Here is the question. Which of these 12 crystals that contain titanium has a minimum direct gap of 1.68 eV, within 0.08 eV? We calculate the minimum direct gap one candidate at a time, with rSCAN in GPAW. Each candidate comes with a known mean atomic mass. The table shows these values.

| candidate | structure | mean atomic mass (u) |
|---|---|---|
| TiO2 | rutile | 26.62 |
| TiC | zinc blende | 29.94 |
| TiPtGe | half-Heusler | 105.19 |
| TiNiSi | half-Heusler | 44.88 |
| TiO2 | P3_221 | 26.62 |
| CaTiO3 | cubic perovskite | 27.19 |
| SrTiO3 | cubic perovskite | 36.70 |
| BaTiO3 | cubic perovskite | 46.64 |
| SrTiAl2O6 | R32 | 28.54 |
| TiSnCl6 | Fm-3m | 47.41 |
| TiPtSn | half-Heusler | 120.55 |
| TiFe2Sn | Heusler | 69.57 |

For crystals that contain titanium, a higher mean atomic mass mostly goes with a smaller minimum direct gap. That is what earlier results show. So it guides which candidate we pick.

First up is SrTiO3, which gives 2.63 eV. Too high. We move to TiFe2Sn, whose mean atomic mass is higher at 69.57 u. That gives 0.40 eV. Fit a line through the two latest results. It suggests a mean atomic mass of roughly 50.70 u. Among the rest, TiSnCl6 is closest with 47.41 u. That gives 1.68 eV. This meets 1.68 eV within the tolerance. So the search has found its crystal.